**Searching crystals of four elements for a wanted density**

We search 16 crystals of four elements for a density of 7.0 g/cm³, within 0.2 g/cm³, using PBE+D3(BJ) calculations in VASP 6.6.1, one candidate after another.

For every candidate, the mean atomic mass is already available:

```
candidate    structure  mean atomic mass (u)
ZrCdBr2O2         P4mm                  65.9
In3BiTe4Se2         Cm                 122.2
Al2GaPN4          Pmm2                  26.3
Al2B2PN3           R3m                  18.6
Nb2PtSn2S10         Cm                  62.6
ZrPb3Se4S4        P3m1                  96.4
SbAsPN            P3m1                  60.4
Ti2Sn2SeS7          Cm                  53.0
ScTaSb2Cl2        P2/m                  90.1
Bi2S2ICl        Pmn2_1                 107.4
GaInSbAs           R3m                  95.3
TiW3Se5S3         P3m1                  90.9
Nb2Bi4Te5Se       P3m1                 144.9
CsPbICl2        P4/mmm                 107.6
Ta2W2Se7S           Pm                 109.5
Al2B3PN4           R3m                  17.3
```

Earlier results for crystals of four elements show that those with a higher mean atomic mass mostly have a higher density, and this guides the choice.

First, Bi2S2ICl is calculated, giving 6.5 g/cm³.

The result is too low, so the search moves to a higher mean atomic mass. For In3BiTe4Se2, with 122.2 u, the value is 7.0 g/cm³.

Since the result lies within the tolerance, the search is over and this crystal is the one sought.